The task is to find the strain along [001] under uniaxial stress at which TiAlIrRu (P4mm) has a maximum zone-centre phonon frequency without LO shift of 411 cm⁻¹, within 2 cm⁻¹. I use PBE in CP2K for the calculations. For this exercise, runs are possible at -1.5, 0, +1.5 and +3 % only.

Starting at 0 %, I obtain 404 cm⁻¹. Since the result is too low and one run shows no direction, I add a run at −1.5 %. It gives 416 cm⁻¹. I have to stop without a setting that fits. −1.5 % and 0 % sit next to each other and bracket 411 cm⁻¹, but each result is outside the tolerance. Of the two, −1.5 % comes closest at 416 cm⁻¹. On a straight line between them, the target would be met at about −0.9 %.